### Search over the shear strain between [110] and [001] for a target mean nearest-neighbour distance of Ag (fcc)

To locate the shear strain between [110] and [001] giving a mean nearest-neighbour distance of 2.843 Å (within 0.002 Å) for Ag (fcc), a series of AM05 calculations was run in SIESTA 5.4.2. The grid of settings comprised 0, +1.5, +3 and +4.5 % only.

The first run, at 0 %, gave 2.874 Å.
The starting run was made at the end of the available range, and its value was too high. Only settings on one side were left, and +1.5 % was tried next. It gave 2.859 Å.
The straight line through the previous two runs crossed the target at about +3.1 %. At +3 %, the setting nearest to this, the value was 2.844 Å.
With this result inside the tolerance, the search ended.

For reference, the runs were collected in the table below, arranged in the sequence in which they were made.

| strain (%) | mean nearest-neighbour distance (Å) |
|---|---|
| 0 | 2.874 |
| 1.5 | 2.859 |
| 3 | 2.844 |